## Search for a specified density among crystals that contain gallium

The task is to identify which of 14 crystals that contain gallium has a density of 4.57 g/cm³, within 0.30 g/cm³. The density is calculated for one candidate at a time with PET-OMAD-S in UPET. Each candidate is listed below together with its known mean atomic mass.

| candidate | mean atomic mass (u) |
|---|---|
| GaIr (CsCl type) | 131.0 |
| Ga2CoRu (Heusler) | 74.9 |
| GaIn3P4 (Cm) | 67.3 |
| Ga3SbAs2 (C2) | 80.1 |
| Ga3B2Sb5 (R3m) | 84.0 |
| Ga2In3Sb3As2 (Imm2) | 99.9 |
| Ga4SbAsP2 (I-42m) | 67.2 |
| GaInS2 (Pmn2_1) | 62.2 |
| GaIn3Sb4 (R3m) | 112.7 |
| Ga2Tl2Te2SeS (Pm) | 114.3 |
| Sc3Ga3In2N8 (Pm) | 42.9 |
| AlGa2SbAs2 (Imm2) | 73.0 |
| Al2Ga2AsP3 (Pm) | 45.2 |
| Al2Ga2P3N (Pm) | 37.5 |

Earlier results for crystals that contain gallium show that those with a higher mean atomic mass mostly have a higher density. This guides the choice of the next candidate. The search begins with Ga2Tl2Te2SeS. Its density is calculated as 7.00 g/cm³. With the result too high, a candidate with a lower mean atomic mass is selected, namely Ga2In3Sb3As2 at 99.9 u. It yields 5.61 g/cm³. Using a linear estimate from the last two results, the target corresponds to a mean atomic mass of about 89.1 u. Ga3B2Sb5 is closest with 84.0 u, and its calculation yields 5.84 g/cm³. The result for Ga3B2Sb5 moved away from the target, contrary to the rule of thumb. This indicates that the mean atomic mass is not the sole factor. The search continues. To lower the result, the next crystal has a lower mean atomic mass: AlGa2SbAs2, at 73.0 u. Its calculation gives 4.91 g/cm³. A straight line through the last two results puts the target at a mean atomic mass of about 69.0 u. Of the remaining candidates, GaIn3P4 comes nearest (67.3 u), and it gives 4.65 g/cm³. The search is therefore complete, with this crystal as the result after five runs.